Selection of crystals of space group P-6m2 by Young's modulus

Which of 10 crystals of space group P-6m2 has a Young's modulus of 103.36 GPa, within 3.00 GPa? The Young's modulus is calculated for one candidate at a time with rev-vdW-DF2 in Quantum ESPRESSO 7.5.

From earlier calculations, the candidates have the following mean nearest-neighbour distances.

```
candidate  mean nearest-neighbour distance (Å)
AlN                                     1.8230
GaN                                     1.8564
BSb                                     2.1509
BN                                      1.4502
WMoTe2Se2                               2.6456
WMoS4                                   2.4146
MoTeSe                                  2.6417
GaP                                     2.2641
GaBAsN                                  1.9068
TaWTe4                                  2.7756
```

In earlier results for crystals of space group P-6m2, those with a larger mean nearest-neighbour distance mostly showed a lower Young's modulus. Candidates are chosen with this in mind.

1. The first candidate, TaWTe4, gives a Young's modulus of 64.33 GPa.
2. To raise the result, WMoS4, with a smaller mean nearest-neighbour distance of 2.4146 Å, is calculated next: 101.70 GPa.

This crystal is therefore the one sought, and the search ends.